**Determination of the share of Mg replaced by Zn that yields a prescribed volume per atom in MgO (rock salt)**

The share of Mg replaced by Zn at which the volume per atom of MgO (rock salt) reaches 9.284 Å³, within 0.020 Å³, is sought here by calculations with r2SCAN in the unnamed plane-wave code. The settings considered here are restricted to 0, 25, 50, 75 and 100 %.

The search is begun at 50 %, where 9.522 Å³ is found.

This value is too high, and a single run does not show in which direction to proceed, so a second run is made at 0 %. It gives 9.290 Å³. The target is thus reached within the tolerance, and the search was completed after two runs.